Find the biaxial strain in the (001) plane that brings the minimum direct gap of BPO4 (I-4) to 7.456 eV within 0.010 eV. Calculations use PBE in VASP. The runs are restricted to -3, -2, -1 and 0 %, and no other settings are available.

Starting at -3 %, the calculation gives 7.604 eV. The first run, at the outermost setting, gave a value that is too high. With that, the search can only move in one direction. Next comes -1 %, with a result of 7.460 eV. This falls within the tolerance, which ends the search.